Matching a target density of states near the Fermi level within a set of crystals that contain silicon

For 8 crystals that contain silicon, the density of states near the Fermi level is computed candidate by candidate with vdW-DF-cx in Quantum ESPRESSO 7.5 until one reaches 0.8 states/eV per atom within 0.1 states/eV per atom.

From earlier calculations, the candidates have the following volumes per atom:

```json
[
  {"candidate": "Hf2SiGe (Pmmm)", "volume per atom (Å³)": 17.9},
  {"candidate": "Ta2SiGe (Pmmm)", "volume per atom (Å³)": 16.0},
  {"candidate": "YSi2 (P6/mmm)", "volume per atom (Å³)": 18.9},
  {"candidate": "CaAu2Si2 (I4/mmm)", "volume per atom (Å³)": 18.7},
  {"candidate": "YPd2Si2 (I4/mmm)", "volume per atom (Å³)": 16.8},
  {"candidate": "YFe2Si2 (I4/mmm)", "volume per atom (Å³)": 14.5},
  {"candidate": "CaNi2Si2 (I4/mmm)", "volume per atom (Å³)": 15.0},
  {"candidate": "YNi2Si2 (I4/mmm)", "volume per atom (Å³)": 14.6}
]
```

The selection is guided by earlier results for crystals that contain silicon: in these, the density of states near the Fermi level mostly falls as the volume per atom rises.

1. The search starts with Ta2SiGe: 0.4 states/eV per atom.
2. The value falls short of the target. YFe2Si2, whose volume per atom is smaller at 14.5 Å³, is calculated next. It gives 0.9 states/eV per atom.

This crystal is therefore identified as the one sought, and no further candidates are examined.